The question is which shear strain ε_xy gives Ir (fcc) a shortest interatomic distance of 2.680 Å, allowing a deviation of 0.003 Å. I answer it with the unnamed plane-wave code, at the LDA level. For this question I am restricted to runs at 0, +0.29, +0.57, +0.86, +1.14, +1.43, +1.71 and +2 %.

At 0 % the result is 2.695 Å. I began at an extreme setting, and the value came out too high. That leaves the settings on a single side, and of these I take +0.86 % next. The result is 2.672 Å. A linear estimate from the last two runs puts the target near +0.56 %. I run at +0.57 %, the closest available setting, and get 2.680 Å. This is within the tolerance, so I stop here.